The volume per atom of Zn8Se3S5 (P3m1) is to be brought to 21.23 Å³, with a tolerance of 0.04 Å³, by varying the biaxial strain in the (0001) plane. All values are obtained from PET-OMat-S+D3(BJ) calculations in UPET. Calculations can be carried out at the following settings only: 0, +1, +2 and +3 %.

The first run, at 0 %, gives 20.63 Å³.

The next setting is fixed by the observation that stretching a crystal usually gives it more volume. As the present value is too low, the run is made at +2 %. It gives 21.20 Å³.

The target of 21.23 Å³ is thus met within the tolerance, and the search is complete after two runs.